Adjustment of thickness of a film with (100) faces to obtain a prescribed density of states near the Fermi level for Hf3Si2 (P4/mbm)

The thickness of a film with (100) faces at which the density of states near the Fermi level of Hf3Si2 (P4/mbm) equals 1.020 states/eV per atom within 0.020 states/eV per atom is sought. Calculations are carried out with r2SCAN in GPAW. Runs are possible at the following settings only: 3.5, 7, 10.5 and 14 Å.

The first run is made at 14 Å and gives 0.725 states/eV per atom. Because the first run was placed at the end of the available range and its value was too low, the search is restricted to the settings on one side. The next run uses 7 Å, and 1.017 states/eV per atom is obtained. This result is accepted as within the tolerance, and the search is concluded.